The aim is a crystal with an ionisation energy of 7.5 eV, within 0.1 eV, chosen from 9 films that contain silver. Candidates are calculated one by one with HISS in the unnamed plane-wave code. Before these calculations, the structures had been relaxed with another method, namely HSE06. Earlier calculations give me the band gap for each candidate, as follows.

```
candidate,crystal structure,film,band gap (eV)
GaAg2BS4(100),I-4,11.0 Å,2.54
Ag2GeTeS2(100),Imm2,6.2 Å,1.69
Ag2SiSe3(100),Cmc2_1,6.0 Å,2.89
InAg2BS4(100),I-4,5.5 Å,2.54
Ag3AsS4(100),Pmn2_1,11.6 Å,2.80
Ag2SeO4(001),Fddd,12.5 Å,3.47
BeAg2SnS4(100),I-4,11.3 Å,2.92
AlAgHg2S4(100),I-42m,5.8 Å,3.56
AlAgO2(10-10),P6_3/mmc,10.0 Å,3.23
```

For films that contain silver, I know from earlier results that the ionisation energy mostly rises with the band gap. Where I need a higher ionisation energy, I pick a candidate whose band gap is larger.

My first choice is Ag2SiSe3(100), with a result of 6.3 eV.

Since the value lies below the target, I choose a crystal with a larger band gap. This is AlAgHg2S4(100) (3.56 eV), which gives 7.4 eV.

The result lies within the tolerance of the target, which makes this the crystal I wanted.